Finding the wanted minimum direct gap among crystals of space group R32

Which of 8 crystals of space group R32 has a minimum direct gap of 4.218 eV, within 0.090 eV? We calculate the minimum direct gap for one candidate at a time with LAK in VASP. These calculations start from structures relaxed with PBE.

The mean atomic mass of every candidate is already known and is listed below.

| candidate | mean atomic mass (u) |
|---|---|
| SrZrAl2O6 | 33 |
| ZrAl2PbO6 | 45 |
| SrLa2SnO6 | 58 |
| CaZrAl2O6 | 28 |
| LaScAl2O6 | 33 |
| NaLiTa2O6 | 49 |
| BaZrAl2O6 | 38 |
| SrAl2SnO6 | 36 |

The search is guided by earlier results for crystals of space group R32: where the mean atomic mass is higher, the minimum direct gap is mostly smaller.

The search begins with SrAl2SnO6, which gives 1.348 eV. This is too low, so the next candidate has a lower mean atomic mass: CaZrAl2O6, with 28 u. It gives 4.263 eV. The result matches the target of 4.218 eV, so this is the crystal sought. The search ends after two runs.